Which of 12 crystals that contain nickel has a maximum instantaneous d-shell moment of 1.386 μB, within 0.040 μB? Candidates are calculated one after another with PBEsol+DMFT, run in w2dynamics. Prior to these calculations, all structures had been relaxed with r2SCAN. The DMFT results are for the paramagnetic state at 600 K.

Earlier calculations give the following values of maximum lasting d-shell moment for the candidates.

```
candidate	max. lasting moment of a d shell (μB)
Ta2Al3Ni (R-3m)	0.057
Ni3Ge (P6_3/mmc)	0.078
Ni3C (R-3c)	0.063
Ba2NiF6 (I4/mmm)	1.927
Al3Ni2Ag (P4/mmm)	0.021
NiPdO2 (R-3m)	1.068
ZnNiSb (half-Heusler)	0.038
FeNi3 (I4/mmm)	2.511
NiTe2 (CdI2 type)	0.069
TiNiO3 (R-3)	1.845
Mg4Zn3NiO8 (P3m1)	1.908
NiBiO3 (Imma)	0.643
```

Among crystals that contain nickel, a larger maximum lasting d-shell moment has mostly gone with a larger maximum instantaneous d-shell moment in earlier results. The choice is guided by this. For TiNiO3, taken first, the maximum instantaneous d-shell moment is 1.892 μB. Since the last value exceeds the target, a candidate with a smaller maximum lasting d-shell moment is chosen. NiPdO2 (1.068 μB) gives 1.532 μB. From a straight line through the two latest results, a maximum lasting d-shell moment of about 0.753 μB is expected to meet the target. NiBiO3, with 0.643 μB, is nearest among the remaining ones. Result: 1.386 μB. This crystal is the one sought, and the search ends.